**Locating the share of Ga replaced by In at which AlGa4AsP4 (Cm) attains a given lattice parameter c**

Calculations with r2SCAN in VASP are used to locate the share of Ga replaced by In at which the lattice parameter c of AlGa4AsP4 (Cm) reaches 10.03 Å to within 0.03 Å. Runs are limited to 0, 25, 50, 75 and 100 %, and no intermediate settings are available.

Starting at 100 %, we obtain 10.13 Å.
A value that is too high at the outermost setting leaves only one direction for the search. The next run therefore used 75 %, and the value obtained was 9.98 Å.
Between the neighbouring settings 75 % and 100 % the result passes the target of 10.03 Å, but neither of them falls within the tolerance. Of the two, 75 % comes closest, with 9.98 Å. Interpolating linearly, the target would be reached at about 83 %.